Let us find the strain along [010] under uniaxial stress at which Ga2O3 (C2/m) reaches a band gap of 2.56 eV, to within 0.01 eV. We try settings one at a time, calculating each with VASP 6.6.1 at the r2SCAN level. Before these calculations, the crystal structures had been relaxed with PBE. Only the settings -1, 0, +1 and +2 % are open to us, so we work with these.

Run one is at 0 % and yields 2.60 eV. Too high so far. To see which way the value moves, we make a second run at +2 %, which gives 2.53 eV.

The last two runs define a straight line that meets the target at around +1.1 %. At +1 %, the closest setting, we get 2.57 eV. This meets the target of 2.56 eV within the tolerance, which took three runs in all.